## Locating a required bulk modulus among crystals of space group C222

From a set of 9 crystals of space group C222, a crystal with a bulk modulus of 61.64 GPa, within 4.00 GPa, is to be found. For this, PET-OMAD-S calculations in UPET 0.3.1 are carried out on one candidate after another.

For each candidate, the formation energy has already been calculated. The values are as follows.

| candidate | formation energy (eV/atom) |
|---|---|
| Ti2TaSi6 | -0.6363 |
| Ga6AsP5 | -0.3850 |
| ZrHfTi2Si4Ge4 | -0.5637 |
| ZrTiV2Si8 | -0.5706 |
| SrCa3Si8 | -0.4256 |
| Al6AsP5 | -0.5439 |
| Nb8CN5 | -1.1002 |
| Si3GeC2 | 0.1769 |
| TiTa2NbSi8 | -0.6260 |

For crystals of space group C222, the bulk modulus is mostly lower where the formation energy is higher, according to earlier results. This relation informs the selection.

The search starts with Al6AsP5, for which the calculation gives 79.89 GPa.

As the value is too high, a candidate with a higher formation energy is selected, namely SrCa3Si8, with -0.4256 eV/atom. Its result is 60.38 GPa.

The result matches the target of 61.64 GPa within the tolerance, so this crystal is the one sought, found after two runs.